Picking a crystal by its minimum direct gap from crystals of three elements

Here we have 12 crystals of three elements, and we look for one with a minimum direct gap of 0.874 eV, within 0.100 eV. The minimum direct gap is calculated for one candidate at a time with PBEsol in Quantum ESPRESSO 7.5. Keep in mind that the structures were first relaxed with PBE, and only then were the values calculated with another method.

Before we start, the table shows the known mean atomic mass of every candidate.

```
candidate        mean atomic mass (u)
Ba4PdO6 (R-3c)                   68.3
Y2Te2Se (P-6m2)                 102.4
SrSnSe2 (R-3m)                   91.1
ZrHfO4 (P4/mmm)                  55.6
Au2PbS3 (Cc)                    116.2
ZnCdSe2 (P3m1)                   83.9
SiGeO4 (Cc)                      27.5
Al2AsP (R3m)                     40.0
AlInO3 (C2/m)                    38.0
Mg2TiO4 (Imma)                   22.9
Cs3PBr6 (Fm-3m)                  90.9
ZrSiO4 (F-43m)                   30.6
```

Here is a helpful pattern from earlier results: among crystals of three elements, the minimum direct gap mostly falls as the mean atomic mass rises. So we let the mean atomic mass guide our choice.

We start with ZrHfO4. Its minimum direct gap comes out as 3.302 eV. The value is above the target. We move to a higher mean atomic mass and pick Y2Te2Se, with 102.4 u, which gives 1.347 eV. Following a straight line through the two latest results, we want a mean atomic mass near 113.7 u. Au2PbS3, with 116.2 u, is the closest one left. It gives 0.330 eV. Here the search comes to an end without a hit. To see why, look at the range: based on what we have computed and the rule behind the search, the mean atomic mass should sit between 102.4 u and 116.2 u. Every candidate still left lies outside it. Of the crystals we did compute, Y2Te2Se came closest, with 1.347 eV.